**A target minimum direct gap among crystals that contain selenium**

To find which of 9 crystals that contain selenium reaches a minimum direct gap of 0.430 eV within 0.060 eV, calculations with AM05 in Quantum ESPRESSO 7.5 are made candidate by candidate. All structures had first been relaxed with PBE. For every candidate the mean atomic mass is already known, as listed below.

\begin{tabular}{lrr}
\hline
candidate & structure & mean atomic mass (u) \\
\hline
GaTlTeSe & Fmmm & 120.17 \\
Mg3ZnSe4 & Cm & 56.77 \\
MgHg3Sn2Se8 & C2 & 106.80 \\
Pb2TeSe & P4/mmm & 155.24 \\
WSe3 & P4/ncc & 105.19 \\
Cd2SeS & P-4m2 & 83.96 \\
SiSe2 & I-42d & 62.01 \\
Pb4TeSe2S & R3m & 143.30 \\
Pb4TeSe2S & Pm & 143.30 \\
\hline
\end{tabular}

For crystals that contain selenium, earlier results indicate that the minimum direct gap is mostly smaller where the mean atomic mass is higher. The search uses this as a guide. For Cd2SeS, the first candidate, the result is 0.673 eV. That is too high, so a crystal with a higher mean atomic mass comes next: MgHg3Sn2Se8, whose mean atomic mass is 106.80 u. It gives 0.398 eV. Since this is within the tolerance of the target value, this crystal is the one that was looked for, found after two runs.